## Choosing the strain along [010] under uniaxial stress at which WMo (Pmm2) attains a required transverse strain

This section looks for the strain along [010] under uniaxial stress at which the transverse strain of WMo (Pmm2) comes to -0.8 % (to within 0.1 %). The calculations use PET-OMAD-S in UPET 0.3.1. Calculations can be run only at the following settings: -2.4, -1.2, +1.2 and +2.4 %.

A first calculation at +1.2 % yields -0.4 %.

As things stand the result is too high. We know that a crystal that is stretched in one direction usually shrinks across it, and this points towards +2.4 %. That setting gives -0.8 %.

This meets the target. The setting sought is +2.4 %, where the value is -0.8 %, and two runs were needed to find it.